From a set of 11 crystals of space group P-6m2 that contain sulfur, a crystal with a mean nearest-neighbour distance of 2.50 Å (tolerance 0.01 Å) is sought. The calculations are carried out with PBE+D3(BJ) in VASP 6.6.1, for one candidate at a time. For all candidates, the mean atomic mass is available in advance, as shown below.

| candidate | mean atomic mass (u) |
|---|---|
| Zr2SeS3 | 59.60 |
| SnSeS | 76.58 |
| ZrReTe2S2 | 99.46 |
| PtSeS | 102.04 |
| MoSnS4 | 57.15 |
| HfWSe2S2 | 97.40 |
| TiReTe2S2 | 92.23 |
| TaNbS4 | 67.02 |
| VMo3S8 | 49.61 |
| VWTe2S2 | 92.35 |
| NbFeS4 | 46.17 |

Previous results for crystals of space group P-6m2 that contain sulfur suggest that the mean nearest-neighbour distance is mostly larger when the mean atomic mass is higher, and the candidates are chosen accordingly.

1. NbFeS4 is taken as the starting candidate, and its mean nearest-neighbour distance is found to be 2.36 Å.
2. With the value too low, SnSeS is chosen next for its higher mean atomic mass of 76.58 u. The calculation returns 2.73 Å.
3. From the last two results, a linear estimate suggests a mean atomic mass of about 57.68 u. The nearest candidate still available is MoSnS4, with a mean atomic mass of 57.15 u. It returns 2.50 Å.

The deviation from the target is within the tolerance, which identifies this crystal as the one sought.